At which pressure does BaHf2PbO6 (P4/mmm) have a minimum direct gap of 3.64 eV? A deviation of up to 0.01 eV is accepted. The search uses PBE calculations run in Quantum ESPRESSO 7.5. The crystal structures had been relaxed with PBEsol before these calculations. Calculations can be performed at 0, 2.5, 5 and 7.5 GPa and at no other setting.

The first setting is 0 GPa. It yields 3.58 eV.

Run 1 used the outermost setting. The value was below the target. Settings past this end do not exist. The search therefore continues inward with 2.5 GPa. This run gives 3.64 eV.

This lies within the tolerance. The search ends after two runs.